The share of Hf replaced by Zr at which the lattice parameter a of Hf3AlN (Cmcm) reaches 3.3331 Å, within 0.0050 Å, was sought by calculations at the MS-PBEl level with VASP 6.6.1. Runs are available at 0, 33.3, 66.7, 83.3 and 100 % only.

The starting point was 66.7 %, for which 3.3492 Å was found. With the value above the target and only one run available, a second point was required. At 0 %, 3.2984 Å was obtained. A straight line through the last two runs reaches the target at about 46 %. The nearest available setting, 33.3 %, was used next and gave 3.3234 Å. Between 33.3 % and 66.7 %, which are neighbours among the available settings, the target of 3.3331 Å is passed, but neither of their results falls within the tolerance. The result closest to the target is that of 33.3 %, with 3.3234 Å. By a straight line between the two results, the target would be reached at about 46 %.